Setting the volume per atom of MgGeN2 (Pna2_1) by adjusting the share of Ge replaced by Si

Using PBE in VASP 6.6.1, we look for the share of Ge replaced by Si that brings the volume per atom of MgGeN2 (Pna2_1) to 11.25 Å³, within 0.06 Å³. The set of possible runs is fixed: 0, 25, 50, 75 and 100 %.

We start at 0 %, which gives 12.06 Å³.
The first setting tried sits at the edge of the range, and the result was too high. Only settings on one side are left to try. 50 % comes next and yields 11.43 Å³.
From a straight line through the last two runs, the target should lie near 64 %. A run at 75 %, the nearest setting on offer, gives 11.13 Å³.
Between the neighbouring settings 50 % and 75 % the result crosses 11.25 Å³, but neither run is within the tolerance, so no available setting will do. The closest result is 11.13 Å³, from 75 %. A linear estimate places the target at about 65 %.